This search looks for the strain along the line at right angles to a shortest lattice vector under uniaxial stress that gives GeS (single layer) an electron affinity of 3.245 eV, within 0.009 eV. Each run is a calculation with PBE in ABINIT 10.8.3. Before these calculations, the structures had already been relaxed with PBEsol. Runs were possible at a fixed set of values, namely -1.2, 0, +1.2 and +2.4 %.

The search begins at 0 %, which gives 3.224 eV. The result lies below the target. A second run, at -1.2 %, is needed to find the direction. It yields 3.173 eV. The change went the wrong way. The next run reverses course to +1.2 %. It returns 3.269 eV. The target of 3.245 eV sits between two neighbouring settings, 0 % and +1.2 %. Both results stay outside the tolerance. So the search ends without a hit. The closest result belongs to 0 %: 3.224 eV. A straight line between the two points meets the target at about +0.6 %.

All of the calculations described so far appear below. They are listed in the order they were run.

| strain (%) | electron affinity (eV) |
|---|---|
| 0 | 3.224 |
| -1.2 | 3.173 |
| 1.2 | 3.269 |